The transverse strain of SiGe5N8 (Pm) as a function of strain along [001] under uniaxial stress: locating the target

For SiGe5N8 (Pm), we are looking for the strain along [001] under uniaxial stress that gives a transverse strain of 0.3 % within 0.1 %. Each run is a PBE calculation in VASP 6.6.1. We can carry out the calculations at -2, -1, +1 and +2 %, and at no other settings.

We started at +1 % and got −0.3 %.

So far the result is too low. Since a crystal that is stretched in one direction usually shrinks across it, we moved to −1 % next, and that gave 0.3 %.

This meets the target of 0.3 % within the tolerance, and the search is finished.